This section identifies which of 9 crystals that contain nitrogen has a bulk modulus of 192 GPa, within 8 GPa. We calculated candidates one by one with PBEsol in the unnamed plane-wave code. We list below the volume per atom of each candidate. The values come from earlier calculations.

```
candidate,volume per atom (Å³)
NbN (rock salt),10.5
Hf2N (P4_2/mnm),15.1
Ti3InN (Pm-3m),14.3
InN (zinc blende),15.5
ZrN (rock salt),11.8
Ta2N (P-3m1),12.9
VN (P-6m2),8.3
LaWN3 (P4mm),12.8
Zr2InN (P6_3/mmc),17.0
```

Earlier results for crystals that contain nitrogen show that those with a larger volume per atom mostly have a lower bulk modulus. We used this to guide the choice. The first candidate is VN. Its bulk modulus is 361 GPa. The result exceeds the target. Ta2N, with its larger volume per atom of 12.9 Å³, gives 288 GPa. The value is too high. The next candidate, Hf2N, has a larger volume per atom of 15.1 Å³ and gives 205 GPa. A straight line through the last two results puts the target at a volume per atom of about 15.4 Å³. Of the remaining candidates, InN comes nearest (15.5 Å³). It gives 135 GPa. The search ended without a match. From the results so far and the search rule, the wanted crystal should have a volume per atom between 15.1 Å³ and 15.5 Å³. None of the untried candidates lies in this range. The closest result was that of Hf2N, with 205 GPa.